This part searches for a value of the share of Zn replaced by Mg that brings the band gap of Zn5Cd3Se3S5 (Cm) to 1.86 eV. Results within 0.03 eV count as a match. The method is PBE, and the program is VASP. The calculations can only be done at 0, 20, 60, 80 and 100 %.

The first run, at 20 %, gives 1.21 eV.

The first result is too low. It is not yet clear which way to go. To find out, a run at 80 % follows. It gives 1.76 eV.

Following a straight line through the last two points, the target lies near 91 %. The next run is therefore at 100 %. It gives 1.84 eV.

This meets the target of 1.86 eV. The answer is 100 %, with 1.84 eV. It took three runs in total.

The next table summarizes the runs. Each row is one run, in the order it was made.

```
share replaced (%),band gap (eV)
20,1.21
80,1.76
100,1.84
```